Goal of this workflow: a volume per atom of 12.2 Å³ (within 0.1 Å³) for Sc3InO6 (Pm), reached by adjusting the pressure. Each run is a PBE calculation in GPAW 26.7.0. You can choose from 0, 2, 4 and 8 GPa. Other settings cannot be run.

Our first setting is 0 GPa, which gives 12.8 Å³. The result so far is too high. Since pressure lowers the volume per atom, the next run moves to 2 GPa, which gives 12.6 Å³. We are getting closer but are not there yet, so we continue to 4 GPa and obtain 12.5 Å³. Drawing a straight line through the last two points puts the target near 10.0 GPa. We run at 8 GPa, the closest setting we can use, and get 12.2 Å³. This meets the target within the tolerance. The search took four runs in total.